Problem: at which strain along [100] under uniaxial stress does the mean nearest-neighbour distance of Mg2SiGeN4 (Pc) reach 1.8525 Å, within 0.0005 Å? We answer this with LDA calculations in VASP 6.6.1. Calculations are available only at the following settings: -2, -1, 0, +1 and +2 %.

Starting at 0 %, the calculation yields 1.8467 Å.

The value so far is too low. Because stretching a crystal usually moves its atoms apart, the next setting should lie on the side this indicates, so we try +2 %. It gives 1.8524 Å.

Here the result meets the target within the tolerance, and the search is complete after two runs.